# Target density of states near the Fermi level in crystals that contain phosphorus

The target is a density of states near the Fermi level of 0.29 states/eV per atom, within 0.02 states/eV per atom. The candidates are 10 crystals that contain phosphorus. They are calculated one after the other with LDA (VWN) in FLEUR. The geometries used here were relaxed with rev-vdW-DF2 first. Each candidate's mean atomic mass is already available. The table shows it:

| candidate | mean atomic mass (u) |
|---|---|
| Al2PN (P-3m1) | 24.74 |
| ScInPI (P4mm) | 79.41 |
| B2PN (P-3m1) | 16.65 |
| TiWP2I2 (P-6m2) | 91.24 |
| Ga2PN (P-3m1) | 46.11 |
| CrWP2I2 (P-6m2) | 91.93 |
| WPF (P-6m2) | 77.94 |
| CrWP2Cl2 (P-6m2) | 61.45 |
| In2PN (P-3m1) | 68.66 |
| NbPI (P-6m2) | 83.59 |

We rely on a trend seen in crystals that contain phosphorus. There, the density of states near the Fermi level is mostly higher when the mean atomic mass is higher. The trend applies only to crystals that contain phosphorus. First comes CrWP2Cl2. The calculated density of states near the Fermi level is 0.82 states/eV per atom. Too high. Next comes Al2PN, whose mean atomic mass is lower at 24.74 u. Its result is 0.30 states/eV per atom. This is within the tolerance. The search is complete.